At which share of In replaced by Al does In6AsP5 (R3) reach a band gap of 0.35 eV, within 0.08 eV? We answer that by running PBE calculations in VASP 6.6.1. The runs are limited to 0, 16.7, 50, 83.3 and 100 %, with nothing in between.

We start at 83.3 % and get 1.86 eV. We're over the target. To see which way things go, we try 16.7 %, and that gives 0.70 eV. We're getting closer, but we need to go further. At 0 % we get 0.32 eV. So we're within the tolerance, and that ends the search.